At which biaxial strain in the (001) plane does the strain normal to the plane of ZnCd3O4 (P-43m) come to 1.62 %? The tolerance is 0.20 %. To answer this, I ran PET-OMat-S+D3(BJ) calculations in UPET. The set of possible settings is -1, -0.5, +0.5 and +1 %, and no others can be run.

The first calculation is at +0.5 %. The result is −0.80 %. So far the result is too low. Since a crystal that is stretched in a plane usually gets thinner across it, the next setting should be −0.5 %. The run with −0.5 % gives 0.80 %. Following a straight line through the last two points, the target lies near −1.01 %. The next run is therefore at −1 %. It gives 1.59 %. The target of 1.62 % is met within the tolerance. The search took three runs.